Setting the density of SrTi2PbO6 (P4/mmm) by adjusting the pressure

Here the goal is a density of 6.656 g/cm³ for SrTi2PbO6 (P4/mmm), within 0.020 g/cm³, and the setting to vary is pressure. All runs use PBE in Quantum ESPRESSO 7.5. As for the grid, it covers 0, 3, 6, 9 and 12 GPa and nothing in between, since no other settings could be run.

Starting at 0 GPa, the result is 6.541 g/cm³.

The value so far is too low. Since pressure raises the density, the next setting to try is 3 GPa, which gave 6.652 g/cm³. That matches 6.656 g/cm³ within tolerance, so the search is done.